## Selecting among crystals that contain germanium by mean nearest-neighbour distance

Which of 8 crystals that contain germanium has a mean nearest-neighbour distance of 2.516 Å, within 0.040 Å? To answer this, the candidates are calculated one at a time with PET-MAD-S 1.6 in UPET 0.3.1. The table below lists the mean atomic mass of each candidate. These values are already known.

```
candidate    structure  mean atomic mass (u)
Li4La4Si5Ge         Cm                  56.9
Si9Ge2Sn          Fmm2                  43.1
ZrSi4GeN8           Pm                  27.7
SnGeSiC             Cm                  57.9
Si7Ge3Sn2           Cm                  54.3
HgGeTeS         P4/mmm                 108.2
Ge2SnS3          P-3m1                  60.0
HfGeO4           F-43m                  52.5
```

Among crystals that contain germanium, the mean atomic mass and the mean nearest-neighbour distance mostly rise together. So a higher mean atomic mass points to a larger mean nearest-neighbour distance. This guides the next choice.

The search starts with ZrSi4GeN8. It gives 1.759 Å. This is too low. So the next candidate should have a higher mean atomic mass. It is Ge2SnS3, with a mean atomic mass of 60.0 u. It gives 2.755 Å. A linear estimate from the last two results places the target near a mean atomic mass of 52.2 u. The closest remaining candidate is HfGeO4 (52.5 u). It gives 1.763 Å. By a linear estimate, the target needs a mean atomic mass of about 58.2 u. Among the remaining crystals, SnGeSiC is closest (57.9 u). It gives 2.083 Å. The search ended without a match. From the results so far and the search rule, the wanted crystal should have a mean atomic mass between 57.9 u and 60.0 u. None of the untried candidates lies in that range. The closest result was that of Ge2SnS3, with 2.755 Å.